Tuning the volume per atom of Al2PN (P3m1) through the pressure

Our task concerns Al2PN (P3m1). We look for the pressure at which its volume per atom is 14.378 Å³, within 0.040 Å³. The calculations use PBEsol and run in VASP. Keep in mind that only a few settings are available. They are 0, 2.5, 5 and 7.5 GPa.

Let us start with 0 GPa. The result is 14.943 Å³. The current value is too high. Here the physics helps, since pressure lowers the volume per atom. The next setting is therefore 5 GPa. It gives 14.361 Å³.

That is what we wanted. The target of 14.378 Å³ is reached within the tolerance, and the search ends after two runs. The runs also allow an interpolation. It puts the setting for exactly 14.378 Å³ at about 4.85 GPa.